**The pressure required for a prescribed lattice parameter a in ReMoSe4 (P-6m2)**

This search targets a lattice parameter a of 3.198 Å (within 0.004 Å) for ReMoSe4 (P-6m2) by varying the pressure. All runs use PBE+D3(BJ) in VASP. The settings available to me were 0, 1.5, 3, 4.5 and 6 GPa, and I have no results in between.

I start at 0 GPa and obtain 3.262 Å.

At this point my result was too high. It is known that pressure usually shortens the lattice parameters, so the next setting I chose was 3 GPa, and it yielded 3.219 Å.

A linear estimate from the last two points gives about 4.5 GPa. I therefore run at 4.5 GPa, the nearest available setting, and get 3.200 Å.

The result agrees with 3.198 Å within the tolerance, which concluded the search. In total I made three runs.